Which crystal has a Young's modulus of 120.1 GPa, within 5.0 GPa? There are 9 crystals that contain lanthanum to choose from. We calculate the Young's modulus for one at a time, with PET-OMat-S in UPET 0.3.1.

Start with what is known. Earlier calculations give the following volumes per atom for the candidates.

| candidate | volume per atom (Å³) |
|---|---|
| LaGa5Fe (P4/mmm) | 19.1 |
| LaYRe4Si2C2 (Amm2) | 16.1 |
| LaCd (CsCl type) | 30.5 |
| LaZrGa2Pb2 (Amm2) | 25.8 |
| La4AlFe3O12 (Im-3m) | 11.9 |
| LaAl2N3 (P-3m1) | 11.4 |
| La2Pt3Ru3B4 (P6/mmm) | 14.2 |
| LaFe2BiO6 (R-3) | 15.4 |
| LaFeSO2 (P4/mmm) | 15.3 |

Earlier results for crystals that contain lanthanum show that those with a larger volume per atom mostly have a lower Young's modulus. We use this to choose the next candidate. Start with LaFeSO2. Its Young's modulus is 141.0 GPa. The value exceeds the target. Next is LaYRe4Si2C2, with a larger volume per atom, namely 16.1 Å³. The calculation gives 183.9 GPa. For LaYRe4Si2C2 the value moved the wrong way. The rule of thumb fails here. The volume per atom alone does not decide the result. We continue. We are too high. A crystal with a larger volume per atom should help. LaZrGa2Pb2 has 25.8 Å³ and gives 75.0 GPa. The value falls short of the target. Next is LaGa5Fe, with a smaller volume per atom, namely 19.1 Å³. The calculation gives 121.9 GPa. This matches the target of 120.1 GPa, so this crystal is the answer.